At what strain along [0001] under uniaxial stress does the band gap of Zn3Cd2Se2S3 (R3m) reach 0.98 eV, to within 0.01 eV? This is answered with a series of PBEsol calculations in VASP 6.6.1. The workflow supports runs at the following settings only: 0, +0.8, +1.6 and +2.4 %.

At 0 %, the initial run yields 1.12 eV. The first run used a setting at the end of the available range, and its result was too high. Only settings on one side therefore remain, and the next to try is +1.6 %, which gives 1.03 eV. A straight line through the last two runs reaches the target at about +2.49 %. The nearest available setting is +2.4 %, which gives 0.99 eV. As this falls within the tolerance, the search is complete after three runs.